How the biaxial strain in the (001) plane controls the band gap of CuBSe2 (I-42d)

Using the unnamed code and PBEsol, we look for the biaxial strain in the (001) plane at which the calculated band gap of CuBSe2 (I-42d) equals 1.283 eV, allowing a deviation of 0.008 eV. Keep in mind that runs are available only at 0, +0.5, +1 and +1.5 %, so the answer has to be one of these values.

At +1 %, where we start, the calculation gives 1.267 eV.

Because the result is too low and a single run says nothing about the direction, we add a run at 0 %. The result is 1.353 eV.

The target now lies between the results at 0 % and +1 %, so we try +0.5 %, which lies between them. It gives 1.308 eV.

Since +0.5 % and +1 % are neighbouring settings and neither of their results comes within the tolerance of the target, there is nothing left to try, even though the target of 1.283 eV lies between them. We therefore record +1 %, with 1.267 eV, as the closest setting, and note that linear interpolation puts the target at about +0.80 %.

Here are all the runs from this section, listed in the order they were carried out.

| strain (%) | band gap (eV) |
|---|---|
| 1 | 1.267 |
| 0 | 1.353 |
| 0.5 | 1.308 |